### Finding the biaxial strain in the (0001) plane that gives Co2Ni2Pt (R-3m) a chosen volume per atom

The target is a volume per atom of 11.941 Å³ for Co2Ni2Pt (R-3m), within 0.020 Å³, and the variable to adjust is the biaxial strain in the (0001) plane. Each run was a calculation with EAM in LAMMPS 22 Jul 2025. In practice, runs were possible at the following settings and no others: -0.8, 0, +0.8 and +1.6 %.

I started at 0 %, which gives 11.822 Å³.

It is known that stretching a crystal usually gives it more volume. As the result up to this point was too low, this pointed towards +0.8 %, which gave 11.940 Å³.

As this falls within the tolerance, no further runs were needed.